### Selecting from crystals that contain sulfur by density

Aim of this series: pick out, from 13 crystals that contain sulfur, a crystal with a density of 5.80 g/cm³ within 0.10 g/cm³, calculating one candidate at a time with r2SCAN in VASP. Before the runs, the mean atomic mass of all candidates was available, as follows.

```
candidate            mean atomic mass (u)
BiSbS3 (R3m)                           85
CuInS2 (Aem2)                          61
Ag2HgSnSe2S2 (Amm2)                    95
Hg2Pb4SeS5 (P3m1)                     122
Ti4TeS3 (P-6m2)                        52
SiGeS3O (P1)                           35
SiGeS4O12 (P-1)                        23
InTlS2 (P6_3/mmc)                      96
Be2PbS3 (P-3m1)                        54
Mg2ScCuS4 (Pmm2)                       36
Cd5TeSe2S2 (I-4m2)                     91
MgAg2SnS4 (I-42m)                      61
ScCuS2 (R-3m)                          43
```

For crystals that contain sulfur, earlier results showed mean atomic mass and density rising together: where the mean atomic mass was higher, the density was mostly higher as well. The candidates were chosen accordingly. The first crystal calculated was SiGeS4O12, with a result of 3.08 g/cm³. Since the value was too low, the next candidate needed a higher mean atomic mass. BiSbS3, at 85 u, was run and gave 5.79 g/cm³. That matched the target of 5.80 g/cm³ within the tolerance, and the search among crystals stopped here.